# Finding the volume per atom that gives HfO2 (fluorite) a chosen pressure

Calculations with RPBE in VASP 6.6.1 are used to find out at which volume per atom the pressure of HfO2 (fluorite) equals 9.7 GPa, within 1.0 GPa. Only the following settings are available for runs: 10.483, 10.706, 10.929, 11.598 and 11.821 Å³.

The first run, at 10.929 Å³, gives 3.8 GPa. The value so far is too low. Since a smaller volume means a higher pressure, the next setting should be 10.483 Å³. The run at 10.483 Å³ gives 15.3 GPa. The linear estimate from the last two runs is about 10.70 Å³. The nearest setting we can use is 10.706 Å³, and it yields 9.3 GPa. Since this is within the tolerance, the search is finished after three runs.